Among 9 crystals of space group P4/mmm, the goal is a net spin moment per atom of 2.3 μB, within 0.1 μB. Candidates are calculated individually with LAK using VASP. The atomic positions and cell shapes were taken from a prior PBEsol relaxation. The table below lists the density of states near the Fermi level of each candidate, as known from earlier calculations.

```
candidate  DOS within 0.2 eV of the Fermi level (states/eV per atom)
La2AlFeO6                                                      0.229
Fe4Co3Ni                                                       0.664
MnCo2Ni                                                        0.572
DyYN2                                                          1.135
MgFeO2                                                         0.225
CaFeO2                                                         0.269
HfVCu2O4                                                       0.245
SrFeO2                                                         0.267
Sr2NbRuO6                                                      0.127
```

In crystals of space group P4/mmm, the density of states near the Fermi level and net spin moment per atom have tended to move together in earlier results: a higher density of states near the Fermi level mostly means a larger net spin moment per atom. That guides the search.

The first candidate, MnCo2Ni, gives 1.9 μB. The value is below the target. A crystal with a higher density of states near the Fermi level is needed, so I took Fe4Co3Ni (density of states near the Fermi level of 0.664 states/eV per atom), and it gives 2.3 μB. So this is the one, and the search ends after two runs.